Among 14 films with (0001) faces, we look for one whose work function is 5.0 eV, allowing 0.1 eV. Each candidate's work function is calculated in turn using PBEsol in VASP. The following table gives the mean nearest-neighbour distance of every candidate, as found in earlier calculations.

```
candidate       crystal structure                     film  mean nearest-neighbour distance (Å)
YAl3(0001)               P6_3/mmc                    4.6 Å                                2.752
InAg2(0001)                     –   8 Å, Ag at the surface                                2.838
Mg3Sn(0001)                     –  13 Å, Mg at the surface                                3.096
Ti3In2(0001)                    –  12 Å, In at the surface                                2.836
TlMo3Te3(0001)             P6_3/m                    4.6 Å                                2.742
FeCoPd(0001)                    –  12 Å, Pd at the surface                                2.452
Mg(0001)                     R-3m                   20.8 Å                                3.160
Fe2O3(0001)                  R-3c                    8.8 Å                                1.839
La(0001)                 P6_3/mmc                   20.5 Å                                3.544
Ti11Nb2(0001)                   –  12 Å, Nb at the surface                                2.618
LiAu(0001)                      –  10 Å, Au at the surface                                2.584
Ti(0001)                      hcp                   13.7 Å                                2.746
Fe3Sn(0001)              P6_3/mmc                    6.4 Å                                2.485
Te5Se2(0001)                    –  14 Å, Se at the surface                                2.674
```

Within films with (0001) faces, those with a larger mean nearest-neighbour distance have in earlier results mostly shown a smaller work function, so the mean nearest-neighbour distance serves as a guide when choosing among the candidates. Beginning with Ti3In2(0001), we find a work function of 4.2 eV. The result is too low, so we pick FeCoPd(0001), which has a smaller mean nearest-neighbour distance of 2.452 Å. Its calculation gives 5.0 eV. We have therefore found the crystal in question and can stop here.